### Finding the biaxial strain in the (0001) plane at which AlGaIn2O6 (P-6m2) reaches a target minimum direct gap

The task is to bring the minimum direct gap of AlGaIn2O6 (P-6m2) to 3.619 eV, within 0.010 eV, by changing the biaxial strain in the (0001) plane. Each run is an HSE06 calculation in the unnamed code. Before these calculations, all structures had been relaxed with PBE. We can only run the calculation at -1, 0, +1 and +2 %. No other settings are available.

The first setting is +1 %. It gives 3.452 eV. Too low. With only one point, the direction is unclear. A run at +2 % gives 3.374 eV. The linear estimate from the last two runs is about -1.1 %. The closest setting we can use is -1 %. There the result is 3.624 eV. That is close enough. -1 % gives 3.624 eV, which matches the target of 3.619 eV.